## Crystals that contain silicon: locating a crystal with a prescribed volume per atom

Among 11 crystals that contain silicon, the aim was to find one with a volume per atom of 25.9 Å³ within 0.5 Å³. The volume per atom was calculated for one candidate at a time with GFN1-xTB in tblite.

Known values of the mean atomic mass for all candidates were as follows.

| candidate | mean atomic mass (u) |
|---|---|
| Si3Ge3SnC (Pm) | 54.11 |
| Si2C (P-3m1) | 22.73 |
| SiGe (Pmc2_1) | 50.36 |
| Si2Sn (I-4m2) | 58.29 |
| SiGe6Pb (Amm2) | 83.88 |
| Si4GeSn (Pmma) | 50.61 |
| Si5SnC6 (P3m1) | 27.60 |
| Si7Ge2SnC2 (Cm) | 40.38 |
| Si6GeSn (P3m1) | 44.98 |
| Si3Sn (Pmn2_1) | 50.74 |
| TiSi3C4 (Amm2) | 22.52 |

For crystals that contain silicon, previous results indicated that a higher mean atomic mass was mostly accompanied by a larger volume per atom. This trend was used to choose the next candidate.

The initial candidate, Si3Ge3SnC, gave a volume per atom of 20.2 Å³. The value was below the target. A crystal with a higher mean atomic mass, SiGe6Pb at 83.88 u, was calculated next and yielded 26.0 Å³. This value agreed with the target of 25.9 Å³ within the tolerance, and the crystal was taken as the one sought.